**Crystals of the Cu3Au type: screening by minimum optical phonon frequency**

Calculations with PBE in SIESTA 5.4.2 are used to identify, among 13 crystals of the Cu3Au type, a crystal with a minimum optical phonon frequency of 225 cm⁻¹, within 5 cm⁻¹. Candidates are taken one at a time. For each candidate, the mean atomic mass is known in advance. The values are:

| candidate | mean atomic mass (u) |
|---|---|
| TiRh3 | 89 |
| Li3Cu | 21 |
| TaCo3 | 89 |
| VAg3 | 94 |
| MnPt3 | 160 |
| CuAu3 | 164 |
| TiCo3 | 56 |
| LuIn3 | 130 |
| Ni3Cu | 60 |
| Nb3Si | 77 |
| Cu3Pt | 96 |
| Cu3Pd | 74 |
| ScPt3 | 158 |

The choice was guided by a trend found in earlier results for crystals of the Cu3Au type: where the mean atomic mass is higher, the minimum optical phonon frequency is mostly lower.

1. Starting with CuAu3, the calculated value is 86 cm⁻¹.
2. The value falls short of the target. The next candidate therefore has a lower mean atomic mass: TiCo3, at 56 u, which gives 202 cm⁻¹.
3. A linear estimate from the last two results places the target near a mean atomic mass of 35 u. The closest remaining candidate is Li3Cu (21 u), which gives 228 cm⁻¹.

Li3Cu yields 228 cm⁻¹, which satisfies the target of 225 cm⁻¹, and the search ends after three runs.